## The biaxial strain in the (0001) plane that gives Ag3SbS3 (R3c) a chosen volume per atom

The task is to find the biaxial strain in the (0001) plane that brings the volume per atom of Ag3SbS3 (R3c) to 21.223 Å³, within 0.009 Å³. Each run uses PET-OMat-S+D3(BJ) in UPET. Only the settings -2.4, -1.2, 0, +1.2 and +2.4 % are available for this search.

The initial setting is +1.2 %, and the result is 21.273 Å³. So far the result is too high, and stretching a crystal usually gives it more volume. The next run therefore uses −1.2 % and yields 21.226 Å³. This meets the target of 21.223 Å³ within the tolerance, so no further run follows.